**Control of volume per atom in ScTaO4 (Pc) by biaxial strain in the (010) plane**

For ScTaO4 (Pc), we seek the biaxial strain in the (010) plane that yields a volume per atom of 10.858 Å³ to within 0.030 Å³, by means of PBEsol calculations in GPAW. Runs are available exclusively at -2, -1, 0, +1 and +2 %, and no intermediate settings were examined.

A first run is performed at 0 % and gives 10.726 Å³. The present value is too low. Because stretching a crystal usually gives it more volume, the appropriate next setting is +1 %, and this yields 10.867 Å³. This value meets the target within the tolerance, and no further calculations are required. Interpolating between the calculated points, the target of 10.858 Å³ itself would be attained at about +0.94 %.